A search among crystals of space group R3m for a wanted c-axis lattice thermal conductivity at 300 K

The task is to find, among 12 crystals of space group R3m, one whose c-axis lattice thermal conductivity at 300 K equals 11.69 W/(m K) within 0.70 W/(m K). Calculations with r2SCAN in the unnamed code are done one candidate at a time.

Below, the candidates appear with their known mean atomic mass.

| candidate | mean atomic mass (u) |
|---|---|
| AlGa4Sb5 | 91 |
| Cd2TeS | 96 |
| In5SbAs3P | 95 |
| AlN | 20 |
| CuGeAsTe | 85 |
| AlGa3As2P2 | 56 |
| AlGa2In2P5 | 55 |
| AlIn4P5 | 64 |
| GaIn6As7 | 92 |
| AlGa2In2As5 | 77 |
| Al2In3N5 | 47 |
| AlIn4As5 | 86 |

Among crystals of space group R3m, a higher mean atomic mass mostly goes with a lower c-axis lattice thermal conductivity at 300 K. We use this to guide the search.

First, AlIn4P5 is calculated. Its c-axis lattice thermal conductivity at 300 K is 23.88 W/(m K).

This is too high. The next candidate should have a higher mean atomic mass. We take AlGa2In2As5, with a mean atomic mass of 77 u. It gives 12.09 W/(m K).

The search is complete after two runs. This is the crystal sought.